At which thickness of a film with (100) faces does the electron affinity of GaTlSe2 (I4/mcm) come to 5.24 eV, within 0.01 eV? I answered this with calculations using LDA in GPAW. Only 3.9, 7.8, 11.7 and 15.6 Å can be used as settings.

At 3.9 Å, the first calculation yields 4.80 eV. The value from the first run, taken at an end of the range, was too low. The settings left to try all lie on the same side of it. Of these, 11.7 Å is next, with a result of 5.21 eV.

The change was in the right direction but too small. Going further, to 15.6 Å, gives 5.24 eV. This meets the target: at 15.6 Å, the value is 5.24 eV.